We search 11 crystals of space group P2/m for an effective hole mass of 1.801 mₑ, allowing 0.090 mₑ either way. One candidate at a time, the effective hole mass is calculated with PBE in Quantum ESPRESSO.

Earlier calculations provide the band gap of every candidate, as listed here.

| candidate | band gap (eV) |
|---|---|
| YSc2InN4 | 0.82 |
| YSc2AlN4 | 0.33 |
| HfTi3O8 | 1.98 |
| LaSc2AlN4 | 0.36 |
| ZrGe3O8 | 1.20 |
| ZrTi3O8 | 1.96 |
| Sc2InBN4 | 0.42 |
| SrMgZnN2 | 1.04 |
| Y6ScInN8 | 0.53 |
| SrLi8MgB4O12 | 4.59 |
| Mg7ZnO8 | 3.66 |

Among crystals of space group P2/m, a larger band gap usually goes with a larger effective hole mass, according to earlier results. This helps us decide which candidate to try next.

1. Starting with YSc2AlN4, we find an effective hole mass of 0.339 mₑ.
2. The result is below the target. We therefore move to a larger band gap and try ZrGe3O8 (1.20 eV), which gives 1.644 mₑ.
3. That is too low, so next we take a crystal with a larger band gap: ZrTi3O8, whose band gap is 1.96 eV. It gives 2.340 mₑ.

So the search ends without a match. Going by the results so far and the rule that guided the search, the crystal we want should have a band gap between 1.20 eV and 1.96 eV, but none of the untried candidates falls in that range. The closest result was that of ZrGe3O8, at 1.644 mₑ.